# Target Fermi velocity: a search over crystals of two elements

The aim is to find, among 13 crystals of two elements, one with a Fermi velocity of 10.384 ×10⁵ m/s (tolerance 0.400 ×10⁵ m/s). Each candidate is calculated in turn with PBE in the unnamed code.

From earlier calculations, the candidates have the following volumes per atom:

| candidate | volume per atom (Å³) |
|---|---|
| NbAs2 (I4/mmm) | 16.95 |
| Cd2Bi (P6/mmm) | 27.09 |
| CrN (rock salt) | 8.89 |
| NiAu (R-3m) | 14.68 |
| GaAs (NiAs type) | 19.80 |
| TiNi (P2_1/m) | 13.84 |
| LiBi (P4/mmm) | 23.99 |
| AlCu (CsCl type) | 13.40 |
| WN (wurtzite) | 11.86 |
| AlCo (R-3m) | 12.38 |
| AlCd (R-3m) | 20.12 |
| Ni2Si (antifluorite) | 12.54 |
| TiPt (CsCl type) | 16.07 |

Among crystals of two elements, a larger volume per atom has mostly gone with a higher Fermi velocity in earlier results. The choice follows this.

For TiNi, the first candidate, the result is 2.029 ×10⁵ m/s.

Too low. Next is LiBi, with the larger volume per atom of 23.99 Å³, giving 13.270 ×10⁵ m/s.

The last two results, joined by a straight line, suggest a volume per atom of roughly 21.38 Å³. The remaining candidate nearest to it, AlCd at 20.12 Å³, yields 12.818 ×10⁵ m/s.

Since the value is too high, we pick NbAs2 with its smaller volume per atom (16.95 Å³) and obtain 7.891 ×10⁵ m/s.

By a straight line through the last two results, the target lies at a volume per atom of about 18.55 Å³. The closest remaining crystal, GaAs (19.80 Å³), gives 8.524 ×10⁵ m/s.

The search ends without a match. The results so far and the search rule put the wanted volume per atom between 19.80 Å³ and 20.12 Å³, and no untried candidate falls in that range. The closest result was that of GaAs, at 8.524 ×10⁵ m/s.